Searching among crystals of space group C2/m that contain sulfur for a chosen minimum direct gap

The task is to find, among 9 crystals of space group C2/m that contain sulfur, one with a minimum direct gap of 1.27 eV, give or take 0.03 eV. Candidates are calculated one by one with LDA in SIESTA. Earlier calculations already give the mean nearest-neighbour distance of each candidate, as the table below shows.

```
candidate  mean nearest-neighbour distance (Å)
Mo2Se3S                                 2.4569
In2SeS                                  2.6003
W2TeS3                                  2.4444
PtSnS4                                  2.4168
Ga2SeS                                  2.3675
PtSn3S8                                 2.5010
ZrHf2S6                                 2.5140
BiSbS3                                  2.6046
GaSbS3                                  2.4048
```

Previous results for crystals of space group C2/m that contain sulfur suggest a useful rule: where the mean nearest-neighbour distance is larger, the minimum direct gap is mostly smaller. The search makes use of this.

The first candidate is GaSbS3, with a minimum direct gap of 1.47 eV. Too high, so we turn to a larger mean nearest-neighbour distance, choosing W2TeS3 (2.4444 Å), which gives 1.28 eV. With that result, the search has found its crystal, after two runs.